**Looking for the right band gap among crystals that contain gallium**

Which of 15 crystals that contain gallium has a band gap of 1.4 eV, within 0.1 eV? Calculations with PBEsol in the unnamed plane-wave code, one candidate at a time, can find out.

Earlier calculations already give the formation energy of each candidate, as the table shows.

```
candidate	formation energy (eV/atom)
Na9Ga4 (Cmcm)	0.009
Sc2GaIn2N5 (C2/m)	-0.737
Al2GaIn2N5 (R3m)	-0.594
MgGaInTe4 (I-4)	-0.439
HfZn3AlGa2 (P1)	-0.178
GaCuHg2S4 (I-4)	-0.409
AlGaIn2P4 (R3m)	-0.321
AlGaHgSe4 (I-4)	-0.578
YTiGa (P4/nmm)	-0.442
AlGa4Sb5 (R3m)	-0.119
AlGaP2S8 (C2)	-0.467
Al4GaSbAs4 (R3m)	-0.346
Ga2PCl (R-3m)	-0.322
KMg2GaS4 (I-42m)	-1.179
Zr2Ga (I4/mcm)	-0.511
```

For crystals that contain gallium, earlier calculations suggest that the band gap is mostly smaller when the formation energy is higher. The choice of candidates follows that trend. First up is GaCuHg2S4, with a result of 0.0 eV. Since the value is below the target, Sc2GaIn2N5 follows, its formation energy of −0.737 eV/atom being lower. It returns 1.4 eV. This is the crystal the search was looking for, found after two runs.